Runs with PBE+D4 in VASP 6.6.1 search for the biaxial strain in the (001) plane that brings the volume per atom of InBP2 (P-4m2) to 17.729 Å³, within 0.030 Å³. At 0, +1, +2 and +3 % a run is possible, and at no other setting.

At 0 %, the first result is 17.506 Å³. Because stretching a crystal usually gives it more volume, a value that is too low calls for a move toward +2 %. There the result is 17.970 Å³. By a linear estimate, the target lies near +1.0 %. The next run uses the nearest setting, +1 %, and returns 17.739 Å³. Here the search ends, since the result is within the tolerance.